One candidate at a time, the maximum gap near the Fermi level is calculated with r2SCAN+rVV10 in the unnamed plane-wave code until one of 10 cobalt-doped crystals gives 1.4 eV within 0.1 eV.

Candidates and their distance to the site's neighbours from prior calculations:

<table>
<tr><th>candidate</th><th>crystal structure</th><th>defect</th><th>mean distance to neighbours (Å)</th></tr>
<tr><td>ZnO</td><td>wurtzite</td><td>Co-doped, cell of 48 atoms</td><td>1.9700</td></tr>
<tr><td>SnS2</td><td>CdI2 type</td><td>Co-doped, cell of 27 atoms</td><td>2.3068</td></tr>
<tr><td>MgTiNi2Sb2</td><td>I-42d</td><td>Co-doped, cell of 24 atoms</td><td>2.5526</td></tr>
<tr><td>GaCuTe2</td><td>I-42d</td><td>Co-doped, +1.6% biaxial strain in the (001) plane, cell of 32 atoms</td><td>2.5489</td></tr>
<tr><td>YCuO2</td><td>R-3m</td><td>Co-doped, cell of 28 atoms</td><td>1.7973</td></tr>
<tr><td>AlAgO2</td><td>P6_3/mmc</td><td>Co-doped, cell of 32 atoms</td><td>1.9213</td></tr>
<tr><td>SiN2</td><td>Pa-3</td><td>Co-doped, cell of 48 atoms</td><td>1.9172</td></tr>
<tr><td>S</td><td>P3_221</td><td>Co-doped, cell of 27 atoms</td><td>2.2119</td></tr>
<tr><td>Al2O3</td><td>R-3c</td><td>Co-doped, cell of 70 atoms</td><td>1.9183</td></tr>
<tr><td>Cu2ZnSnS4</td><td>I-4</td><td>Co-doped, cell of 40 atoms</td><td>2.2418</td></tr>
</table>

Earlier results for cobalt-doped crystals show that a larger distance to the site's neighbours mostly goes with a smaller maximum gap near the Fermi level. This guides the choice of the next candidate. First candidate: Co-doped Al2O3, with a maximum gap near the Fermi level of 3.3 eV. The result is too high. The next candidate is Co-doped SnS2, with a larger distance to the site's neighbours of 2.3068 Å. It gives 1.4 eV. That matches the target within tolerance. The search ends with this crystal.